Tuning the Young's modulus of NaF (rock salt) by share of Na replaced by K

The question is at which share of Na replaced by K the Young's modulus of NaF (rock salt) equals 78.7 GPa, to within 2.0 GPa. It is answered by PBEsol calculations carried out in Quantum ESPRESSO 7.5. Runs are available only at the following settings: 0, 25, 50, 75 and 100 %.

The first run is made at 75 % and gives 50.6 GPa. This is below the target. One run does not show in which direction to move, so a second run is made at 50 %. It gives 55.5 GPa. The change was in the right direction but too small. Continuing to 25 % gives 63.3 GPa. The target has not yet been reached in the direction of the last step, so the setting is moved further, to 0 %. Result: 77.8 GPa. The result agrees with the target of 78.7 GPa within the tolerance. The search is complete after four runs.

Runs, in chronological order:

```
share replaced (%)	Young's modulus (GPa)
75	50.6
50	55.5
25	63.3
0	77.8
```